Using PET-OMAD-S in UPET 0.3.1, we search for the biaxial strain in the (001) plane at which ZrHfTi2Si8 (Cm) has a volume per atom of 15.10 Å³, to within 0.01 Å³. Calculations are available only at -0.5, 0, +0.5 and +1 %.

The first run, at 0 %, gives 15.01 Å³. The value so far is too low. Since stretching a crystal usually gives it more volume, the next run used +1 %, which gave 15.19 Å³. From the last two runs, a linear estimate puts the target at about +0.50 %. The closest available setting is +0.5 %, which gives 15.10 Å³. With this, the search for 15.10 Å³ is complete after three runs.

In order of execution, the runs are as follows.

| strain (%) | volume per atom (Å³) |
|---|---|
| 0 | 15.01 |
| 1 | 15.19 |
| 0.5 | 15.10 |